Our aim is to find the pressure at which W2CO (Cc) has a lattice parameter a of 5.7417 Å, within 0.0020 Å. To this end we carry out a series of r2SCAN calculations in the unnamed code. The only settings at which we can run the calculation are 0, 2, 4 and 6 GPa.

Starting at 0 GPa, we obtain 5.7565 Å.

We know that pressure usually shortens the lattice parameters. With the current value too high, this points us toward 2 GPa, and the run there gives 5.7425 Å.

This meets the target of 5.7417 Å within the tolerance, which brings the search to an end.